## The minimum direct gap of Mo2SeS3 (P3m1) as a function of strain along [11-20] under uniaxial stress

I looked for the strain along [11-20] under uniaxial stress at which Mo2SeS3 (P3m1) has a minimum direct gap of 1.128 eV, allowing 0.008 eV either way, and used PBE+D3(BJ) in GPAW 26.7.0 for every run. The settings are limited to 0, +1.2, +2.4 and +3.6 %, so any run has to use one of them.

My first run was at +2.4 %. It gave 1.189 eV. The result lies above the target, but one run says nothing about the direction, so I added a run at +3.6 %. That gave 1.133 eV. Since this lies within the tolerance, no further runs were needed. The search took two runs in total.